### Search among crystals that contain magnesium for a target minimum direct gap

We require a crystal, from 12 crystals that contain magnesium, whose minimum direct gap is 0.980 eV (tolerance 0.090 eV). Each candidate is calculated in turn with VASP 6.6.1 at the PBEsol level. The following table gives the known mean atomic mass for every candidate.

| candidate | structure | mean atomic mass (u) |
|---|---|---|
| MgPbS2 | R-3m | 73.91 |
| Mg5Zn3Se8 | R3m | 59.34 |
| Mg3Hg2SeS4 | R3m | 68.13 |
| Mg4Se3S | P3m1 | 45.77 |
| Mg5TeS4 | R3m | 37.74 |
| Mg4CdO5 | Cm | 28.96 |
| LaMgAlO4 | Aem2 | 36.31 |
| MgAg6Cl8 | Fm-3m | 63.67 |
| MgCd7Se2S6 | P3m1 | 72.59 |
| MgSiGeSnN4 | Cm | 37.47 |
| Mg3ZnSe4 | P-6m2 | 56.77 |
| MgAl2Se4 | spinel | 56.31 |

Past results for crystals that contain magnesium suggest that a higher mean atomic mass mostly means a smaller minimum direct gap, and this is used to guide the search. Starting with Mg3Hg2SeS4, the minimum direct gap comes out at 0.214 eV. This is below the target, so a crystal with a lower mean atomic mass was chosen next: MgAl2Se4, whose mean atomic mass is 56.31 u. It gives 1.770 eV. The last two results, joined by a straight line, point to a mean atomic mass of about 62.31 u. MgAg6Cl8, with 63.67 u, is the closest remaining candidate and gives 0.985 eV. This is the crystal sought, and the search ends after three runs.